This section determines which biaxial strain in the (100) plane brings the volume per atom of NiRuSi2 (P2_1) to 12.468 Å³ within 0.020 Å³, using PET-OMat-S in UPET. Calculations are available only at -0.8, 0, +0.8 and +1.6 %.

Beginning at 0 %, the calculation returns 12.258 Å³.

So far the value is too low. It is known that stretching a crystal usually gives it more volume. The next run accordingly used +1.6 % and obtained 12.473 Å³. This satisfies the tolerance around the target 12.468 Å³, and the search concludes after two runs.